Which of these 14 crystals that contain cadmium has a mean nearest-neighbour distance of 2.37 Å, within 0.02 Å? To answer that, the candidates were calculated one at a time with revPBE in SIESTA 5.4.2.

Before starting, we already had the mean atomic mass for all candidates, given in the following table.

| candidate | mean atomic mass (u) |
|---|---|
| CdHgSeS (R3m) | 106 |
| Cd4Pb2TeS5 (P3m1) | 96 |
| Mg3Cd2Te3Se2 (Cm) | 84 |
| GaInCdSe4 (I-4) | 88 |
| ScCd2Ru (Heusler) | 93 |
| Mg2ZnCdSe4 (Pm) | 68 |
| MnCd3O4 (P4/mmm) | 57 |
| CdPbSe2 (R-3m) | 119 |
| MgCdSeS (Pmm2) | 62 |
| Mn4CdO8 (C2/m) | 35 |
| ZnCd3O4 (Pm-3m) | 58 |
| CdAg (WC type) | 110 |
| Cd4TeSeS2 (Cm) | 90 |
| CdZnS2 (P3m1) | 60 |

Earlier results for crystals that contain cadmium show that those with a higher mean atomic mass mostly have a larger mean nearest-neighbour distance. That gives a sensible way to choose which candidate to try.

The search begins with CdPbSe2. Its mean nearest-neighbour distance is 2.98 Å.

That is too high, so the next candidate should have a lower mean atomic mass: MgCdSeS, with a mean atomic mass of 62 u. It gives 2.57 Å.

This is more than the target, which points toward a lower mean atomic mass. Mn4CdO8, with 35 u, gives 1.97 Å.

Drawing a straight line through the last two points, the target should lie near a mean atomic mass of 53 u. The closest remaining candidate is MnCd3O4 at 57 u, which gives 2.37 Å.

This is close enough to the target of 2.37 Å, so the search ends here, after four runs.